### Which of the point defects in crystals that contain germanium has the wanted maximum gap near the Fermi level

Which of 10 point defects in crystals that contain germanium has a maximum gap near the Fermi level of 1.899 eV, within 0.200 eV? The maximum gap near the Fermi level is calculated with r2SCAN in VASP 6.6.1, one candidate at a time. Each candidate's distance to the site's neighbours is already known from earlier calculations, as listed below.

| candidate | crystal structure | defect | mean distance to neighbours (Å) |
|---|---|---|---|
| Si2GeC | I-42d | As-doped, cell of 32 atoms | 2.39 |
| ZnCu2GeTe4 | I-42m | Cd-doped, cell of 32 atoms | 2.79 |
| Si2GeN4 | spinel | C-doped, cell of 28 atoms | 1.92 |
| Si5GeN8 | Cc | Al-doped, cell of 28 atoms | 1.83 |
| SiGe2SnO8 | C2/m | Al-doped, cell of 48 atoms | 1.91 |
| Si5Ge7 | R3 | Al-doped, cell of 24 atoms | 2.45 |
| SiGe2Sn3N8 | Pm | 6.25% C | 1.94 |
| Si3Ge2 | C2/m | In-doped, cell of 30 atoms | 2.55 |
| ZnGeO3 | R3c | In-doped, cell of 40 atoms | 2.08 |
| Hf2SiGeO8 | I-4 | La-doped, cell of 24 atoms | 2.42 |

Earlier results for point defects in crystals that contain germanium suggest that a larger distance to the site's neighbours usually comes with a smaller maximum gap near the Fermi level. The search uses this.

1. The first candidate is C-doped Si2GeN4, with a maximum gap near the Fermi level of 2.817 eV.
2. The last result is too high. A larger distance to the site's neighbours points to In-doped ZnGeO3 (2.08 Å), which gives 1.992 eV.

This crystal meets the target of 1.899 eV, and the search ends after two runs.